# Finding the biaxial strain in the (001) plane that gives BiSCl (Pnma) a set band gap

The band gap of BiSCl (Pnma) depends on the biaxial strain in the (001) plane. We look for the setting that gives 1.718 eV, within 0.009 eV. Each run uses PBE+D3(BJ) in GPAW. The runs exist for -1.5, 0, +1.5 and +3 %, and for no other settings.

The search starts at 0 %, with a result of 1.764 eV. This is above the target. We do not yet know the direction, so a second run at -1.5 % follows. It yields 1.818 eV. The last two runs give a linear estimate of about +1.3 %. We choose +1.5 %, the closest setting, and find 1.713 eV. We are within the tolerance now, and the search stops after three runs.